For TaRu (Imma), we are looking for the share of Ru replaced by Os that gives a lattice parameter b of 9.122 Å within 0.002 Å. Each run is a PBEsol calculation in VASP 6.6.1. Only 0, 25, 50, 75 and 100 % are open to us as settings for the runs.

We started at 25 % and got 9.149 Å. That is too high, and one run doesn't tell us which way to go, so we tried 50 % next. It gives 9.142 Å. The last step helped but did not reach the target, so we continued to 75 %. The result is 9.131 Å. Following a straight line through the last two runs, the target should be near 95 %. At 100 %, the nearest setting available, we get 9.122 Å. We are now within the tolerance of the target, so no further runs are needed. In total the search took four runs.

Below is the complete list of runs, kept in the order they were made.

\begin{tabular}{lr}
\hline
share replaced (\%) & b (Å) \\
\hline
25 & 9.149 \\
50 & 9.142 \\
75 & 9.131 \\
100 & 9.122 \\
\hline
\end{tabular}